We searched for the biaxial strain in the (0001) plane that gave WMo3Se4S4 (P3m1) a band gap of 0.625 eV, within 0.030 eV. The calculations used r2SCAN+D3(BJ) in VASP. Runs were possible only at -2, -1, 0, +1 and +2 %.

At +2 %, the first run gave 0.258 eV. The first run had used the setting at one end of the range. Its result was too low. Only settings on one side were left. The next was 0 %. It gave 0.629 eV. This lay within the tolerance of the target, so we stopped. Interpolating between the runs, exactly 0.625 eV would have been reached at about +0.02 %.